Using PBEsol in VASP 6.6.1, I search for the pressure that gives Ni2PtSi2Ge (Pmm2) a density of 9.8 g/cm³, with a tolerance of 0.1 g/cm³. Calculations can be run at 0, 4, 8 and 16 GPa, but not at values in between or beyond these.

My first run is at 0 GPa and gives 9.4 g/cm³. At this point the result was too low. It is known that pressure raises the density, so the next run used 8 GPa and gave 9.8 g/cm³. The run at 8 GPa meets the target of 9.8 g/cm³ with 9.8 g/cm³, after two runs in total.